**Strain along [010] under uniaxial stress as a control on the mean nearest-neighbour distance of NbSn2 (Fddd)**

Goal: a mean nearest-neighbour distance of 2.8454 Å for NbSn2 (Fddd), within 0.0010 Å, by choice of strain along [010] under uniaxial stress. The runs are done with LDA in VASP 6.6.1. The choice of settings is limited to -0.5, 0, +0.5 and +1 %.

Starting at +0.5 % gives 2.8536 Å.

It is known that stretching a crystal usually moves its atoms apart. The value so far is too high, so the next run uses 0 %, with a result of 2.8487 Å.

A straight line through the last two runs reaches the target at about -0.34 %. The nearest available setting is -0.5 %, which gives 2.8429 Å.

The target of 2.8454 Å falls between the results for -0.5 % and 0 %. These are neighbouring settings, and no setting between them is available. Neither result is close enough. The nearest is -0.5 %, with 2.8429 Å, and a straight line between the two results reaches the target at roughly -0.28 %.